This exercise finds the biaxial strain in the (100) plane giving TaPb2BiO6 (C2/m) a density of 10.04 g/cm³, within 0.02 g/cm³. All runs are rev-vdW-DF2 calculations in CP2K. Only the settings -3, -2, -1 and 0 % are available for runs.

A first run at 0 % returns 9.69 g/cm³.
So far the result is too low. We know that stretching a crystal usually lowers its density. This points to −1 % as the next setting, which gives 9.81 g/cm³.
A straight line through the last two points hits the target at about −2.9 %. At −3 %, the closest available, we obtain 10.04 g/cm³.
The deviation from the target of 10.04 g/cm³ is within the tolerance, so no further runs are needed.

The table gives each of these runs in the order in which they were carried out.

| strain (%) | density (g/cm³) |
|---|---|
| 0 | 9.69 |
| −1 | 9.81 |
| −3 | 10.04 |